The task is to locate the biaxial strain in the (10-10) plane for which the density of Sc2In (P6_3/mmc) equals 5.10 g/cm³, with a tolerance of 0.01 g/cm³. All runs use WC in SIESTA. Because the runs were restricted to -3.6, -2.4, -1.2 and 0 %, intermediate settings are not considered here.

The first run, at 0 %, gives 5.05 g/cm³. It is known that stretching a crystal usually lowers its density. With the current value too low, the search therefore continues at -1.2 %, where the result is 5.12 g/cm³. The target 5.10 g/cm³ falls between the results for -1.2 % and 0 %, which are adjacent settings. Both miss the tolerance. Closest: -1.2 %, at 5.12 g/cm³. A straight line between the two results crosses the target near -0.9 %.